**Finding the pressure that gives Si2N2O (Cmc2_1) the wanted density**

The task is to determine the pressure that brings the density of Si2N2O (Cmc2_1) to 2.88 g/cm³ ± 0.02 g/cm³, by calculations with PBEsol in Quantum ESPRESSO 7.5. Calculations are available only at 0, 4, 8 and 16 GPa.

At 0 GPa, the starting point, the result is 2.78 g/cm³. The value so far is too low. Since pressure raises the density, the next setting is 8 GPa. It gives 2.99 g/cm³. A linear estimate from the last two results puts the target near 3.8 GPa. The closest setting available, 4 GPa, gives 2.87 g/cm³. This is within the tolerance, and the search ends.